At which biaxial strain in the (111) plane does the volume per atom of GaAs (zinc blende) come to 21.55 Å³, within 0.08 Å³? This was determined from PBEsol calculations performed in GPAW 26.7.0. Runs are available at -4.5, -3, -1.5 and 0 % and at no other settings.

The first calculation, at −3 %, gave 22.01 Å³. The current result was too high, and given that stretching a crystal usually gives it more volume, the appropriate next setting was −4.5 %. This run returned 21.51 Å³.

The result is within the tolerance, and no further runs were needed. In total the search took two runs. By interpolation, the precise value of 21.55 Å³ corresponds to about −4.38 %.